### On finding a specified ionisation energy among films that contain gallium

The question is which of 10 films that contain gallium has an ionisation energy of 5.623 eV, within 0.040 eV. The ionisation energy is calculated for one candidate at a time with rSCAN in VASP 6.6.1. All calculations use structures relaxed beforehand with r2SCAN. Earlier calculations provide the band gap for all candidates. These values are collected below.

| candidate | crystal structure | film | band gap (eV) |
|---|---|---|---|
| GaSb(110) | zinc blende | 13.0 Å | 0.62 |
| Ga5As3P2(100) | Imm2 | 7.9 Å | 1.38 |
| GaB2N3(100) | Imm2 | 4.1 Å | 1.38 |
| GaAlN2(11-20) | P3m1 | 7.9 Å | 2.51 |
| Al4GaSb2As3(11-20) | R3m | 8.3 Å | 1.18 |
| Al2GaInSb4(010) | Cm | 11.0 Å | 0.82 |
| Ga2O3(0001) | R-3c | 9.0 Å | 3.47 |
| Al2Ga3Sb4As(100) | Imm2 | 8.6 Å | 0.73 |
| GaInP2(11-20) | R3m | 8.0 Å | 1.62 |
| Al2GaSb2As(010) | Imm2 | 19.1 Å | 0.75 |

In earlier results for films that contain gallium, the band gap and the ionisation energy mostly rise together, a larger band gap corresponding to a higher ionisation energy. This trend directs the search.

For Ga2O3(0001), the first candidate, the calculation gives 7.101 eV. This is too high, so a crystal with a smaller band gap is taken next: GaInP2(11-20), with a band gap of 1.62 eV. It gives 5.600 eV. This is the crystal that was looked for, and the search stops here.